My aim in this section is to find the biaxial strain in the (0001) plane at which RhTe2 (CdI2 type) attains a density of 8.528 g/cm³, to within 0.020 g/cm³. The calculations were done with PBEsol, using VASP. The available data are limited to the settings -2.4, -1.2, 0, +1.2 and +2.4 %.

A first calculation at −1.2 % yields 8.586 g/cm³. The search has so far produced a value that is too high. As stretching a crystal usually lowers its density, the setting to try next is 0 %. Its result is 8.496 g/cm³. Between −1.2 % and 0 %, which are adjacent among the available settings, the result passes through 8.528 g/cm³, but neither setting gives a value within the tolerance. I therefore report 0 % as the closest, with 8.496 g/cm³. Linear interpolation places the target at about −0.4 %.